Target: a band gap of 1.65 eV for Mg5HgSe2S4 (P3m1), within 0.01 eV. Variable: biaxial strain in the (11-20) plane. Method: r2SCAN in VASP. Runs are available only at -4.5, -3, -1.5 and 0 %.

The first run, at -3 %, gives 1.56 eV.
The result falls short of the target, but one point does not fix the direction. Second run at -4.5 %: 1.50 eV.
Moving the other way, to -1.5 %, gives 1.62 eV.
The step was in the right direction but too small. At 0 %, further along, the result is 1.65 eV.
The target is 1.65 eV, and this result is within tolerance. The search ends after four runs.